## A mean nearest-neighbour distance to order: picking from crystals of space group P3m1

The search covers 14 crystals of space group P3m1, looking for one with a mean nearest-neighbour distance of 2.403 Å, within 0.040 Å. Each candidate is calculated separately with PET-MAD-S 1.6 in UPET.

The mean atomic masses of all candidates are known from the start:

| candidate | mean atomic mass (u) |
|---|---|
| Ti3GeO8 | 28.7 |
| MgHg2AsP | 106.3 |
| ScGaBN3 | 27.9 |
| MgZn2CdS4 | 49.5 |
| AlGa4AsN6 | 38.7 |
| Zn2CdHg3O6 | 78.4 |
| Si2SnPb5 | 151.4 |
| CdHg2S3 | 101.6 |
| AuPdSnBi | 157.8 |
| Ga2InBN4 | 40.1 |
| TiNbAl2 | 48.7 |
| BeCdHgSe3 | 93.2 |
| Zn2CdSe3 | 80.0 |
| GaBiN2 | 76.7 |

Earlier results for crystals of space group P3m1 show that those with a higher mean atomic mass mostly have a larger mean nearest-neighbour distance. This guides the choice of the next candidate.

For MgHg2AsP, the first candidate, the result is 2.705 Å.

The result lies above the target. We move to a crystal with a lower mean atomic mass, GaBiN2 (76.7 u), and get 2.060 Å.

A straight line through the last two results puts the target at a mean atomic mass of about 92.4 u. Of the crystals left, BeCdHgSe3 comes nearest, at 93.2 u, and gives 2.442 Å.

The value lies within the tolerance, which makes this crystal the answer to the search.